The target was a transverse strain of 0.22 %, within 0.04 %, for Sc3SnB (Pm-3m), to be reached by choosing the strain along [111] under uniaxial stress. The calculations were done with PBEsol in VASP. No runs were possible at settings other than -2, -1, +1 and +2 %.

The starting point was -2 %, where the value came out as 0.45 %. At this point the result was too high. It is known that a crystal that is stretched in one direction usually shrinks across it, so the search moved to +1 %. This gave -0.21 %. A straight line through the last two runs reached the target at about -1.0 %. The nearest available setting was -1 %, which gave 0.22 %. That value was close enough to 0.22 %, and the search stopped there, having taken three runs.